Target: a minimum optical phonon frequency of 159.35 cm⁻¹ ± 0.50 cm⁻¹ for SiGe3 (P-4m2). The setting varied is biaxial strain in the (001) plane, and each run is a Tersoff calculation in LAMMPS 22 Jul 2025. The available settings are limited to 0, +1.2, +2.4 and +3.6 %.

Starting at +2.4 %, the value obtained is 162.56 cm⁻¹.

This is too high, and a single run does not show which direction to take, so a second run is made at +3.6 %. It gives 159.13 cm⁻¹.

This meets the target within the tolerance, and the search finished after two runs.

Between the runs, an interpolated estimate for exactly 159.35 cm⁻¹ is +3.52 %.